**On the choice of pressure for a given density of states near the Fermi level of SnPbSeO2 (I4mm)**

The aim is to find the pressure at which the density of states near the Fermi level of SnPbSeO2 (I4mm) reaches 0.379 states/eV per atom, within 0.005 states/eV per atom. This is determined by a series of r2SCAN calculations in VASP. Prior to these calculations, all structures were relaxed with PBEsol. Calculations are available only at the following settings: 0, 3, 6 and 9 GPa.

The initial setting is 6 GPa. This gives 0.292 states/eV per atom.

The result lies below the target. To establish which way to proceed, the calculation is repeated at 3 GPa, with the result 0.325 states/eV per atom.

Drawing a straight line through the two most recent points, one expects the target at roughly -1.9 GPa. The run at 0 GPa, the nearest available setting, gives 0.376 states/eV per atom.

This value satisfies the tolerance, and the search therefore ends.